The task is to find the pressure that brings the band gap of AlB2N3 (R32) to 2.06 eV, within 0.01 eV, with LDA calculations in CP2K. All structures used here had previously been relaxed with rVV10. No settings other than 0, 0.5, 1 and 2 GPa were accessible to the calculations.

A first calculation at 0 GPa gives 2.12 eV.

The value from the first run, made at an extreme setting, exceeds the target. With the search thus confined to one side, 1 GPa follows and gives 2.06 eV. This is close enough to the target, and two runs suffice.